**Biaxial strain in the (11-20) plane as a handle on the density of MgZnCdO3 (P3m1)**

What we want is the biaxial strain in the (11-20) plane at which MgZnCdO3 (P3m1) has a density of 6.461 g/cm³, give or take 0.010 g/cm³. To find it, we run r2SCAN calculations in VASP. Before guessing, remember that the setting can only be -2, -1, 0, +1 and +2 %, because those are the runs we are able to do.

At +1 %, the first calculation comes out at 6.392 g/cm³. So far the result is too low. We know that stretching a crystal usually lowers its density. That points us to 0 %, which comes out at 6.468 g/cm³.

That is within the tolerance, so we stop. To get exactly 6.461 g/cm³, interpolation between the runs suggests about +0.09 %.